## Screening crystals of three elements by bulk modulus

Which of 11 crystals of three elements reaches a bulk modulus of 168.89 GPa, within 10.00 GPa, is settled by calculation. With PBE in the unnamed code, the candidates are treated one at a time. We begin from the volume per atom of the candidates, available from earlier calculations and listed below.

```
candidate                  volume per atom (Å³)
Al2CoPt (P4/mmm)                          13.24
Ti2Sn3O10 (Cmmm)                          11.81
W2MoN3 (Cm)                               10.30
InAg3O2 (R-3m)                            20.06
ZnPd3O4 (Pm-3n)                           11.87
GaAlP2 (Pmn2_1)                           20.88
CuBiO2 (P4mm)                             15.14
TiGeO3 (cubic perovskite)                 11.69
SiGe5N8 (I-4)                             11.30
TaV2B6 (R-3m)                              8.38
Eu3CdO4 (Pm-3m)                           16.00
```

The choice is guided by what earlier results show for crystals of three elements: a larger volume per atom usually comes with a lower bulk modulus. First we calculate TaV2B6, which gives 286.90 GPa. This is too high, so the next candidate should have a larger volume per atom: Al2CoPt, with a volume per atom of 13.24 Å³. It gives 178.65 GPa. This crystal satisfies the search, which ends here after two runs.